Goal: find one of 10 crystals of space group I4/mmm that contain nitrogen with a density of 15.66 g/cm³, within 0.40 g/cm³. Candidates are calculated one by one with PBE in the unnamed code.

Each candidate's mean atomic mass is already known. It is listed below.

| candidate | mean atomic mass (u) |
|---|---|
| B2N | 12 |
| Hf2N | 124 |
| Mg2ZnN2 | 28 |
| Y3AlN4 | 44 |
| Zr3AlN4 | 45 |
| Ta2N | 125 |
| Si5N | 26 |
| Sc2HfN2 | 59 |
| Al2BN3 | 18 |
| MgSn2N2 | 58 |

The choice follows a trend seen in earlier results for crystals of space group I4/mmm that contain nitrogen. When the mean atomic mass is higher, the density is mostly higher too.

The first candidate is Sc2HfN2. Its density comes out as 6.54 g/cm³. Too low. We pick a candidate with a higher mean atomic mass, Ta2N (125 u). The result is 15.79 g/cm³. This is the one that was looked for. The search stops after two runs.